The question is which of 14 titanium vacancies has a defect formation energy of 8.350 eV, within 0.500 eV. I calculated the defect formation energy with PET-OMat-S in UPET, one candidate at a time.

Here is the outward shift of the neighbours for each candidate, taken from earlier calculations:

```
candidate    crystal structure                                      defect  mean outward shift of neighbours (Å)
Ti4Pt4SiGe3               Amm2  Ti vacancy (site 2 of 3), cell of 23 atoms                                 0.014
TiIrO4                   I-4m2                Ti vacancy, cell of 29 atoms                                 0.212
HfTiNb2N4                 Pmm2                Ti vacancy, cell of 31 atoms                                 0.087
ZrHfTiN3                  P3m1                Ti vacancy, cell of 23 atoms                                 0.094
Mg2TiGeO6                   R3                Ti vacancy, cell of 39 atoms                                 0.230
TiH2                  fluorite                Ti vacancy, cell of 47 atoms                                −0.050
TiAl4Cu                  I-4m2                Ti vacancy, cell of 23 atoms                                −0.015
Ti5SnN6                   C2/m  Ti vacancy (site 3 of 3), cell of 23 atoms                                 0.122
TiH                  rock salt                Ti vacancy, cell of 53 atoms                                 0.112
TiAl5CoMo               P4/mmm                Ti vacancy, cell of 31 atoms                                −0.046
Ti2SnB                P6_3/mmc                Ti vacancy, cell of 31 atoms                                 0.022
TiZn2O4                 P4_122                Ti vacancy, cell of 27 atoms                                 0.274
ZrTi3C3N                   R3m  Ti vacancy (site 3 of 3), cell of 31 atoms                                 0.087
Ti3SiC2               P6_3/mmc  Ti vacancy (6-fold site), cell of 47 atoms                                 0.071
```

The earlier results for titanium vacancies point to a trend: a larger outward shift of the neighbours mostly goes along with a higher defect formation energy. That's what guides the choice here.

1. Starting with the Ti vacancy in TiAl5CoMo, the calculated defect formation energy is 2.474 eV.
2. Since the result is below the target, I picked a crystal with a larger outward shift of the neighbours, the Ti vacancy in HfTiNb2N4 with 0.087 Å, and got 3.636 eV.
3. That's too low, so next is a crystal with a larger outward shift of the neighbours: the Ti vacancy in TiIrO4, at 0.212 Å. It gives 8.215 eV.

This one meets the target of 8.350 eV, so the search ends here after three runs.